## Finding the strain along [100] under uniaxial stress that gives Ti3NbSi3Ge (Pm) a chosen mean nearest-neighbour distance

This search looks for the strain along [100] under uniaxial stress at which the mean nearest-neighbour distance of Ti3NbSi3Ge (Pm) equals 2.5774 Å, to within 0.0010 Å. All runs are done with PET-OMAD-S in UPET. The search is limited to the settings -1, 0, +1 and +2 %, since runs are possible there and nowhere else.

A first run at -1 % gives 2.5879 Å.

The result of the first run, taken at an end of the available settings, is too high. This leaves the settings on one side only. With 0 %, the calculation gives 2.5803 Å.

The change was in the right direction but too small. Continuing to +1 % gives 2.5733 Å.

The target of 2.5774 Å lies between the results for 0 % and +1 %, which are neighbouring settings. Neither result is within the tolerance. The closer one is 0 %, with 2.5803 Å. A straight line between the two results reaches the target at about +0.4 %.